### Biaxial strain in the (001) plane as a control parameter for the mean nearest-neighbour distance of LaY5O9 (Cm)

The target is a mean nearest-neighbour distance of 2.2549 Å for LaY5O9 (Cm), with an accepted deviation of 0.0010 Å. The required biaxial strain in the (001) plane is found from a series of PET-OMAD-S calculations in UPET. Only the settings -0.8, 0, +0.8 and +1.6 % are available for runs.

Starting at 0 %, the first result is 2.2424 Å.

So far the result is too low. It is known that stretching a crystal usually moves its atoms apart. The search is therefore moved to +1.6 %, and 2.2554 Å is obtained.

The search therefore ends, the target of 2.2549 Å having been reached within the tolerance after two runs.